## Search for a target longitudinal speed of sound among crystals that contain scandium

The aim is a crystal among 11 crystals that contain scandium whose longitudinal speed of sound is 7.83 km/s, within 0.20 km/s. The longitudinal speed of sound is obtained with PBEsol in GPAW for one candidate after another.

The table lists the mean nearest-neighbour distance of each candidate from earlier calculations.

| candidate | structure | mean nearest-neighbour distance (Å) |
|---|---|---|
| ScPt3 | Cu3Au type | 2.796 |
| Sc4As3P | Pm-3m | 2.687 |
| ScAlO3 | R3c | 1.917 |
| Sc3SnC | Pm-3m | 2.425 |
| ScN | P6_3/mmc | 2.132 |
| ScN | NiAs type | 2.259 |
| ScInN2 | Pmmn | 2.237 |
| ScInN2 | R-3m | 2.259 |
| Sc3PbC | Pm-3m | 2.439 |
| ScSb | rock salt | 2.898 |
| ScAl3N4 | Pm-3m | 2.095 |

Earlier results for crystals that contain scandium show that those with a larger mean nearest-neighbour distance mostly have a lower longitudinal speed of sound. This trend guided the choice of candidates.

A first calculation for ScInN2 (R-3m) yields 7.26 km/s.

This is too low, so a crystal with a smaller mean nearest-neighbour distance is next: ScN (P6_3/mmc), at 2.132 Å. It gives 8.47 km/s.

By a straight line through the two latest results, the target lies near a mean nearest-neighbour distance of 2.199 Å. The nearest remaining candidate is ScInN2 (Pmmn), with 2.237 Å, which gives 7.30 km/s.

Expected range for the mean nearest-neighbour distance: 2.132 Å to 2.237 Å, from the results so far and the search rule. Target: 7.83 km/s. No untried candidate falls inside this range. Nearest computed value: 7.30 km/s, for ScInN2 (Pmmn).